The question is at which strain along [11-20] under uniaxial stress the density of RuMo (WC type) reaches 11.43 g/cm³, within 0.01 g/cm³. Calculations with PBEsol in VASP are used to answer it. The accessible settings are limited to -2, -1, 0, +1 and +2 %.

Starting at +1 %, the calculation returns 11.39 g/cm³.

The value so far is too low. It is known that stretching a crystal usually lowers its density. The next run therefore uses 0 %, which gives 11.43 g/cm³. This meets the target of 11.43 g/cm³ within the tolerance. Two runs were needed in total.